## Tuning the strain normal to the plane of ZnCu2O4 (I4_1/a) by biaxial strain in the (110) plane

This protocol describes a search for the biaxial strain in the (110) plane at which the strain normal to the plane of ZnCu2O4 (I4_1/a) equals 0.677 % within 0.100 %. All runs use PET-OMAD-S in UPET 0.3.1. Keep in mind that calculations are possible at -1, -0.5, +0.5 and +1 % and at no other settings.

We start at +0.5 % and obtain -0.721 %. Known from physics: a crystal that is stretched in a plane usually gets thinner across it. With the current value too low, the search moves to -0.5 % and obtains 0.730 %. With this, the target of 0.677 % is met within the tolerance, and the search stops.